Here we look for a crystal with a maximum zone-centre phonon frequency without LO shift of 253.2 cm⁻¹, within 4.0 cm⁻¹, among 8 crystals of space group P-4m2 that contain bismuth. One candidate at a time is calculated with MACE-MPA-0 using MACE. Earlier calculations give the volume per atom of each candidate, listed in the table below.

| candidate | volume per atom (Å³) |
|---|---|
| Ba3La2Bi3 | 43.0 |
| Zr2AlBiTe2 | 23.9 |
| Zr2GaBiTe2 | 24.0 |
| Zr2InBiTe2 | 25.3 |
| Ca2FeMoBi4 | 26.7 |
| Zr2FeBiTe2 | 23.0 |
| Ba3Ca2Bi3 | 41.8 |
| NbBiO4 | 12.6 |

What do earlier results for crystals of space group P-4m2 that contain bismuth tell us? Mostly, a larger volume per atom goes together with a lower maximum zone-centre phonon frequency without LO shift, and we will let this guide the choice.

To start, we calculate NbBiO4 and obtain 589.0 cm⁻¹.

Because the result is too high, we choose Ba3La2Bi3, whose volume per atom of 43.0 Å³ is larger. Its result is 98.4 cm⁻¹.

Because the result is too low, we choose Ca2FeMoBi4, whose volume per atom of 26.7 Å³ is smaller. Its result is 159.1 cm⁻¹.

That falls short, so the next candidate is Zr2FeBiTe2, with a smaller volume per atom of 23.0 Å³. Its result is 161.5 cm⁻¹.

So far the search has not found a match. From the results and the rule that guided the search, the crystal we want should have a volume per atom between 12.6 Å³ and 23.0 Å³, yet none of the remaining candidates falls in that range. The closest result came from Zr2FeBiTe2, with 161.5 cm⁻¹.